Pb3SeS2 (Immm): adjusting pressure to reach a required lattice parameter a

We seek the pressure for which the calculated lattice parameter a of Pb3SeS2 (Immm) equals 4.256 Å within 0.009 Å. All runs use MACE-MPA-0 in MACE 0.3.16. Runs can be carried out at 0, 2, 4, 6 and 8 GPa, and at no other setting.

The search starts at 0 GPa. The result there is 4.308 Å. The value so far is too high. Since pressure usually shortens the lattice parameters, the next setting is 4 GPa, which gives 4.206 Å. A linear estimate gives about 2.0 GPa. The next run uses the nearest available setting, 2 GPa, and yields 4.252 Å. This meets the target of 4.256 Å within the tolerance. The search is complete.